## Searching crystals that contain bismuth for a chosen formation energy

We look for a crystal among 9 crystals that contain bismuth with a formation energy of -0.8807 eV/atom. A deviation of up to 0.0300 eV/atom is accepted. Each candidate is calculated separately with the unnamed plane-wave code at the rVV10 level.

Earlier calculations give the volume per atom of each candidate. The table below lists them.

| candidate | structure | volume per atom (Å³) |
|---|---|---|
| InBiTeS2 | Pm | 28.207 |
| Hg3BiSbS2Cl8 | Cm | 27.232 |
| In3GeBiTe7 | P3m1 | 32.578 |
| Ga2Bi2Te3S3 | Pm | 27.895 |
| Ge2BiSbTe5 | P3m1 | 32.445 |
| Tl4BiSb3 | I4/mmm | 31.506 |
| Al2Bi2Te3S3 | Pm | 27.696 |
| BiSb5Te6Se3 | Cm | 32.488 |
| Hg3Bi2S2Cl8 | C2/m | 27.376 |

Earlier results for crystals that contain bismuth show a trend. Those with a larger volume per atom mostly have a higher formation energy. We use this to guide the choice. First up is In3GeBiTe7, with a formation energy of -0.2017 eV/atom. Too high. We move to a smaller volume per atom and try Hg3Bi2S2Cl8 (27.376 Å³). The result is -0.8875 eV/atom. The result is close enough to the target. So this crystal is the one we wanted.